**Si (Pm-3n): isotropic strain required for a given volume per atom**

The isotropic strain at which the volume per atom of Si (Pm-3n) equals 16.2 Å³, to within 0.1 Å³, is found by calculations in the unnamed code with PBEsol. Admissible settings: -1.84, 0, +0.26 and +4 %. No intermediate values can be computed.

The search begins at 0 %, where the value is 14.4 Å³. The last result is too low, and a stretched lattice has more volume per atom. Accordingly, +0.26 % is tried next. It yields 14.5 Å³. A straight line through the last two runs reaches the target at about +4.68 %. The nearest available setting is +4 %, which gives 16.2 Å³. This meets the target 16.2 Å³ within the tolerance. The search ends, having taken three runs.